The question is at which strain along [111] under uniaxial stress the volume per atom of SrTiO3 (cubic perovskite) reaches 12.076 Å³, within 0.010 Å³. I answered it with calculations using rigid-ion Morse in LAMMPS 22 Jul 2025. Runs were only possible at -1.6, -0.8, 0, +0.8 and +1.6 %, so the answer is limited to those points.

At +1.6 %, the first calculation comes out at 12.189 Å³.

The value so far is too high. Since stretching a crystal usually gives it more volume, the next setting to try is 0 %, which gave 12.072 Å³. Close enough: the result is within tolerance, and two runs were needed in total.